**Minimum direct gap of Ca2HN (P-3m1) as a function of thickness of a film with (10-10) faces**

The thickness of a film with (10-10) faces is sought at which the minimum direct gap of Ca2HN (P-3m1) comes to 3.0 eV, to within 0.1 eV. Runs use HSE06@PBE with GPAW 26.7.0. The geometries were relaxed with PBEsol prior to these calculations. The entries for this crystal cover 6, 9, 12 and 15 Å and no other settings.

Starting at 9 Å, the run gives 2.3 eV.

Since the result falls short of the target and a single run cannot show the direction, 6 Å is tried next. The result is 3.0 eV. This value is close enough to 3.0 eV, so no further runs are needed. Total: two runs.